Which number of layers gives VTe2 (CdI2 type) a work function of 4.598 eV, within 0.005 eV? We answer this with PBE+D3(BJ) calculations in VASP. We restrict the search to 1, 2, 3 and 5 layers, since these are the only settings at which a run is possible.

We start with 2 layers and obtain 4.571 eV.

Too low. With only one run we lack a direction, so we calculate at 1 layer and find 4.497 eV.

That moves us away from the target. We turn round and run at 3 layers, which gives 4.583 eV.

The direction is right and the step too short, so we continue to 5 layers and obtain 4.596 eV.

We are now within the tolerance, so no further run is needed. The search takes four runs in total.